We search 12 crystals of three elements for a Debye temperature of 409 K, within 8 K, calculating one candidate at a time with EAM in LAMMPS. Known from earlier work, the volume per atom of each candidate is shown below.

```
candidate	volume per atom (Å³)
CoCu2Ag (P2/m)	13.313
Fe2NiPt (Pmm2)	11.745
Fe6AgPt (P4/mmm)	12.768
AlCoNi (P3m1)	11.724
AgAuPt2 (C2/m)	15.579
Co5Ni4Pt (P3m1)	11.396
Co10NiCu (P3m1)	11.169
CoNiPd4 (P4/nmm)	13.703
Fe2NiPt (R3m)	12.084
Cu2AgPt (I4/mmm)	13.520
Ta3W4Mo (Pm)	16.914
Al3CuPt (P3m1)	15.787
```

For crystals of three elements, previous calculations show a trend: as the volume per atom rises, the Debye temperature mostly falls. A larger volume per atom therefore suggests a lower Debye temperature.

1. The first candidate is Co5Ni4Pt, with a Debye temperature of 365 K.
2. The result is below the target. We turn to Co10NiCu, whose volume per atom is smaller at 11.169 Å³, and obtain 411 K.

Its value matches the target of 409 K within the tolerance, so this is the crystal the search looked for.